Which pressure gives the wanted volume per atom for VGaS4 (Cmmm)

The task is to find the pressure at which the volume per atom of VGaS4 (Cmmm) reaches 17.49 Å³, within 0.08 Å³. Calculations with PBEsol in GPAW 26.7.0 answer it. The search is limited to 0, 2.5, 5, 7.5 and 10 GPa. Runs cannot be made at any other setting.

First run: at 2.5 GPa, the value is 17.97 Å³. The value so far is too high. It is known that pressure lowers the volume per atom. The next setting is therefore 5 GPa. It gives 17.55 Å³. That is close enough to 17.49 Å³. No further runs are needed.